Screening single layers that contain chlorine by effective electron mass

Among 8 single layers that contain chlorine, we look for one with an effective electron mass of 0.471 mₑ, to within 0.060 mₑ. Candidates are calculated one after another with PBEsol in the unnamed plane-wave code.

For each candidate, the band gap is already available from previous calculations:

```
candidate   band gap (eV)
Sn3ICl5               2.2
Zr4IN4Cl3             1.8
NaNbCl6               2.3
Sn2BiPCl2             0.4
CaHCl                 3.8
NbAgCl6               1.3
Sn2SbPCl2             0.8
Zr4BrN4Cl3            1.8
```

For single layers that contain chlorine, earlier results indicate that the effective electron mass is mostly larger where the band gap is larger. The choice of candidates follows this trend. For Sn2BiPCl2, the first candidate, the calculated effective electron mass is 0.089 mₑ. Too low. Next is a crystal with a larger band gap, namely NbAgCl6 (1.3 eV), which gives 1.712 mₑ. Fitting a straight line to the last two results gives a band gap of roughly 0.6 eV. Of those left, Sn2SbPCl2 (0.8 eV) is nearest, and its value is 0.123 mₑ. The search ends without a match. From the results so far and the rule that guided the search, the wanted crystal should have a band gap between 0.8 eV and 1.3 eV, but none of the untried candidates falls in that interval. The closest result was that of Sn2SbPCl2, at 0.123 mₑ.